**A search for a wanted work function among sheets that contain oxygen**

This search covers 8 sheets that contain oxygen. The target work function is 5.365 eV, with a tolerance of 0.100 eV. One candidate at a time is calculated with rev-vdW-DF2, using VASP. We already have the mean nearest-neighbour distance of each candidate from earlier calculations. The values are as follows.

| candidate | form | mean nearest-neighbour distance (Å) |
|---|---|---|
| VClO | 2 layers | 2.083 |
| In2O | turned 180°, In over In | 2.435 |
| TaMoO4 | single layer | 2.053 |
| TiClO | 2 layers | 2.128 |
| CoI2O8 | single layer | 1.827 |
| CoO2 | single layer | 1.868 |
| CuSn2O3 | single layer | 2.150 |
| TiBrO | single layer | 2.215 |

Earlier results for sheets that contain oxygen help here. In them, mean nearest-neighbour distance and work function mostly move in opposite directions. The choice of candidate follows from this. We start with CuSn2O3. The calculation gives 4.415 eV. This result is too low. A crystal with a smaller mean nearest-neighbour distance is tried next. That is VClO, with a mean nearest-neighbour distance of 2.083 Å. It gives 5.365 eV. This is within the tolerance of the target. This crystal is the one we were looking for.